Locating a desired minimum direct gap among crystals that contain tungsten

Among 13 crystals that contain tungsten, we searched for one with a minimum direct gap of 1.058 eV, within 0.030 eV, calculating the minimum direct gap with r2SCAN in the unnamed plane-wave code for one candidate at a time. Structural relaxation had been performed beforehand with PBE+D3(BJ).

Each candidate is listed below together with its known mean atomic mass.

| candidate | structure | mean atomic mass (u) |
|---|---|---|
| W2Se3S | P-3m1 | 106.11 |
| W2Se3S | P3m1 | 106.11 |
| WMoTe4 | Cm | 131.70 |
| WS2 | P6_3/mmc | 82.65 |
| WMoS4 | P-6m2 | 68.01 |
| WSeS | P-6m2 | 98.29 |
| W2SeS3 | P3m1 | 90.47 |
| WMoSe2S2 | P3m1 | 83.64 |
| W4SeS7 | R3m | 86.56 |
| W4Se7S | Pm | 110.02 |
| W2TeSe3 | P3m1 | 122.03 |
| WMoS4 | C2/m | 68.01 |
| WMoSe4 | P-6m2 | 99.28 |

Candidates were chosen according to earlier findings for crystals that contain tungsten, in which a higher mean atomic mass mostly accompanied a smaller minimum direct gap.

1. The search started with WS2 and obtained 1.959 eV.
2. Since the value exceeded the target, the next candidate was chosen with a higher mean atomic mass. The calculation for WMoTe4 (131.70 u) yielded 1.072 eV.

The search among crystals ended here, as this candidate matched the target within the tolerance.